We look for a crystal with a shear modulus of 21.0 GPa, give or take 1.0 GPa, among 14 crystals of three elements. The shear modulus is computed for one candidate after another, with PBE+D3(BJ) in VASP. From earlier calculations, the volume per atom is already known for every candidate:

| candidate | structure | volume per atom (Å³) |
|---|---|---|
| MoAsBr | R3m | 19.7 |
| WTeS | P6_3mc | 20.4 |
| WMoS4 | P-6m2 | 17.3 |
| Re2SeS3 | P3m1 | 17.4 |
| WTeS | R3m | 20.3 |
| GaInSe2 | P6_3mc | 26.9 |
| TiMoS4 | P-6m2 | 17.7 |
| In4Se3S | Pm | 28.6 |
| GaIn3S4 | Pm | 24.9 |
| RhAsI | P3m1 | 21.9 |
| GeSeS | P2_1/m | 20.9 |
| Re2Se3S | P3m1 | 18.4 |
| Zn2BrN | P3m1 | 17.7 |
| Be2Br3Cl | Cm | 25.4 |

Past results for crystals of three elements point the way: a larger volume per atom has mostly come with a lower shear modulus, and the choice follows from that. The first candidate is Re2Se3S, and its shear modulus comes out as 33.0 GPa. The result is too high, so the next volume per atom should be larger. RhAsI has 21.9 Å³. It gives 21.7 GPa. That matches the target of 21.0 GPa, and the search ends after two runs.